The runs below seek the biaxial strain in the (001) plane at which ZrHfO4 (Pmmn) has an in-plane stress of 4.00 GPa, within 0.90 GPa. All of them were carried out with r2SCAN in VASP 6.6.1. The settings available for runs are -1.5, -0.75, +0.75 and +1.5 %, and each run uses exactly one of them.

Starting at -0.75 %, the value obtained is -4.65 GPa. The result up to here was too low. Given that more stretching needs more tensile stress, the appropriate next setting was +1.5 %, and it gave 8.65 GPa. Drawing a straight line through the two most recent results puts the target at about +0.71 %. The closest setting that can be used is +0.75 %, which gives 4.43 GPa. That result lies close enough to the target of 4.00 GPa, and no further runs were needed.